Using PBEsol in VASP, we calculate the effective electron mass of 12 crystals that contain aluminium one by one until one reaches 0.45 mₑ within 0.01 mₑ.

Earlier calculations give the following minimum direct gap for the candidates:

| candidate | structure | minimum direct gap (eV) |
|---|---|---|
| CdAl2O4 | spinel | 2.740 |
| Y2Al3N5 | R-3m | 1.474 |
| MgZnAl4Se8 | F-43m | 1.673 |
| YAlO3 | cubic perovskite | 3.396 |
| AlIn3SbP3 | Pmm2 | 0.444 |
| Al4Sb3P | Pmm2 | 0.577 |
| AlIn2Cu3O6 | P-3m1 | 0.972 |
| Al4PN3 | Pm | 0.468 |
| Al2Se2S | Cm | 1.214 |
| Y2AlGaP4 | Cm | 1.054 |
| Al3GaSbAs3 | Ima2 | 0.460 |
| Cs2LiAlH6 | Fm-3m | 2.653 |

Earlier results show that for crystals that contain aluminium the minimum direct gap and the effective electron mass mostly rise together: a larger minimum direct gap, a larger effective electron mass. The choice follows this rule. Al4Sb3P comes first and gives 0.21 mₑ. Since the value is too low, we pick Cs2LiAlH6, whose minimum direct gap is larger at 2.653 eV. The result is 0.44 mₑ. This crystal fits the target within tolerance, so the search stops here.